**Share of S replaced by Se as a control parameter for the volume per atom of SnPb3S4 (Cmmm)**

At which share of S replaced by Se does the volume per atom of SnPb3S4 (Cmmm) reach 27.783 Å³, within 0.050 Å³? This section answers the question with PET-OMAD-S calculations in UPET 0.3.1. Calculations are available only at 0, 12.5, 50, 87.5 and 100 %.

Beginning at 0 %, the calculation returns 25.190 Å³. A value that is too low at the extreme setting of the range leaves only one direction open. The search continued with 12.5 % and obtained 25.554 Å³. From a linear estimate through the last two points, the target lies at about 89 %. The next run therefore uses 87.5 % and gives 27.667 Å³. The last step went in the right direction but not far enough, so the next run is made further on, at 100 %. It gives 27.928 Å³. Between 87.5 % and 100 % no further setting is available, and neither of their results lies within the tolerance of the target value. The target, 27.783 Å³, would be reached at about 93 % on a straight line between them. The closest result is that of 87.5 %, 27.667 Å³.